**Locating a crystal with a given formation energy among crystals of space group P-1**

Using r2SCAN in VASP, we calculate the formation energy of 16 crystals of space group P-1 one at a time until one comes to -0.7898 eV/atom, within 0.1000 eV/atom.

We already have the mean nearest-neighbour distance for each candidate from previous calculations:

| candidate | mean nearest-neighbour distance (Å) |
|---|---|
| LiV4BiO12 | 1.78 |
| CaGe2O5 | 1.84 |
| Pt4Se3S | 2.38 |
| CuIr | 2.44 |
| HfSi2GeO8 | 1.81 |
| NaLiY2S4 | 2.66 |
| MgGe2O5 | 1.82 |
| Al2AgAu | 2.62 |
| ScTaO4 | 1.98 |
| BaGe2O5 | 1.90 |
| HfTiTa4Nb2C8 | 2.22 |
| SrGe2O5 | 1.87 |
| Ga8GeSnO16 | 1.87 |
| Li4V2WMoO8 | 2.03 |
| ZrSi2GeO8 | 1.81 |
| LaB2BrO4 | 1.69 |

We choose with a rule drawn from earlier results for crystals of space group P-1: a larger mean nearest-neighbour distance mostly means a higher formation energy.

We start with LaB2BrO4, whose formation energy comes out as -2.9334 eV/atom. Since this falls short, we choose a candidate with a larger mean nearest-neighbour distance, namely Pt4Se3S (2.38 Å). Its result is -0.4061 eV/atom. A linear estimate based on the last two results suggests a mean nearest-neighbour distance of about 2.28 Å. We therefore calculate HfTiTa4Nb2C8, whose mean nearest-neighbour distance of 2.22 Å is the nearest remaining, and find -0.8436 eV/atom. This result is within the tolerance of the target value, so the search stops, having needed three runs.